We want to find the biaxial strain in the (001) plane at which Ga2InBi2P (I-4m2) has an in-plane stress of 1.136 GPa, give or take 0.100 GPa. To find it, we run PET-OMAD-S calculations in UPET. The available settings are limited to -3, -1.5, +1.5 and +3 %.

We start at +1.5 % and get 0.768 GPa.
Our current value is too low, and more stretching needs more tensile stress. The search therefore moves to +3 %, which gives 1.470 GPa.
Neither +1.5 % nor +3 %, which are neighbours among the settings, gives a result within the tolerance, although the target of 1.136 GPa lies between their results. The closest is +3 %, with 1.470 GPa. A straight line between the two points reaches the target at about +2.3 %.